## Searching for a wanted band gap across crystals of three elements

We have 13 crystals of three elements, and we want to find one with a band gap of 3.9 eV, within 0.1 eV. The band gap is calculated with HSEsol in the unnamed code, one candidate at a time. The atomic positions and cell shapes come from an earlier relaxation with PBE+D3(BJ).

The table below lists the mean atomic mass of each candidate, which is already known:

| candidate | structure | mean atomic mass (u) |
|---|---|---|
| CrTeO6 | Pm | 34.45 |
| WTeS | R3m | 114.50 |
| YCuCl4 | P2/m | 49.04 |
| ScCuCl4 | P2/m | 41.72 |
| ZnSn3O4 | I4mm | 60.69 |
| AlB5N6 | P-6m2 | 13.76 |
| CaCdI4 | P2/m | 110.01 |
| Nb3VSe8 | P3m1 | 80.12 |
| Nb2Se3S | P-6m2 | 75.80 |
| PtSnS4 | C2/m | 73.67 |
| W2Te3Se | P-6m2 | 138.24 |
| InCuI4 | P3m1 | 114.33 |
| CeSO | P3m1 | 62.73 |

Let us use what is already known about crystals of three elements. For these crystals, earlier results show that a higher mean atomic mass mostly comes with a smaller band gap, and this helps us decide which candidate to try.

To begin, we calculate InCuI4 and obtain a band gap of 0.0 eV. Too low. So the next pick has a lower mean atomic mass. CrTeO6, with 34.45 u, gives 2.3 eV. Too low, so next comes AlB5N6 with a lower mean atomic mass of 13.76 u, giving 3.9 eV. Because this result is within the tolerance, this crystal is the one we were looking for.